To find the share of Al replaced by In at which ScAl3 (Cu3Au type) has a mean nearest-neighbour distance of 3.1437 Å (within 0.0100 Å), I ran a series of PBE calculations with GPAW. The calculations can only be done at 0, 33.3, 66.7, 83.3 and 100 %, not at values in between.

The first run, at 0 %, gives 2.9035 Å. The first run used the setting at the very end of the range, and its result was too low, so the search continued with the settings on the only side left, beginning with 33.3 %. It gave 2.9947 Å. A straight line through the last two runs reaches the target at about 88 %. The nearest available setting is 83.3 %, which gives 3.1494 Å. That is within the tolerance of the target, so the search stops here.

For reference, here are all the runs described above, in the order I made them:

```
share replaced (%),mean nearest-neighbour distance (Å)
0,2.9035
33.3,2.9947
83.3,3.1494
```